For InBN2 (R3m), the pressure is sought at which the volume per atom comes to 10.433 Å³ (within 0.030 Å³). The runs use optB88-vdW in VASP. Runs are possible only at the following settings: 0, 2.5, 5 and 10 GPa.

The search starts at 10 GPa, which gives 10.146 Å³. The result so far is too low. As pressure lowers the volume per atom, the search moves to 2.5 GPa, which yields 10.569 Å³. The last two runs give a linear estimate of about 4.9 GPa. At 5 GPa, the nearest available setting, the result is 10.418 Å³. The result is close enough to 10.433 Å³, and the search is complete after three runs.